**A search among crystals that contain silicon for a chosen volume per atom**

Among 13 crystals that contain silicon, I looked for one with a volume per atom of 16.3 Å³, within 0.3 Å³, calculating the volume per atom with PBE in VASP for one candidate at a time. Below is the mean atomic mass of every candidate, which did not need to be calculated:

```
candidate            mean atomic mass (u)
MgHf11Si8 (P4/m)                   110.62
Si8Ge3Sn (P3m1)                     46.77
ZrHf3Si4 (Pm)                       92.38
NdFe6Si6 (P6/mmm)                   49.83
La2V3SiGe4 (Ibam)                   74.93
LiAgSi2B2 (P-3m1)                   32.10
ErV4SiGe (Pnnm)                     67.39
NiRuSiGe (P2_1)                     65.12
Zn2FeRu3Si2 (I4mm)                  68.25
Zr2Fe3Si (P6_3/mmc)                 63.01
MgV2SiO8 (Amm2)                     23.52
TiSiN (I4_1md)                      29.99
ZrW3Si8 (Amm2)                      72.29
```

For crystals that contain silicon, earlier results indicate that the volume per atom is mostly larger where the mean atomic mass is higher. The choice of candidates followed this.

The first candidate was Zr2Fe3Si, for which the volume per atom came out as 14.4 Å³. That is too low, so I took a crystal with a higher mean atomic mass next: La2V3SiGe4, with a mean atomic mass of 74.93 u. It gave 19.4 Å³. A linear estimate from the last two results gives a mean atomic mass of about 67.54 u. The closest remaining candidate is ErV4SiGe, with 67.39 u, which gave 16.4 Å³. The search can stop here, as this crystal matches the target value, 16.3 Å³.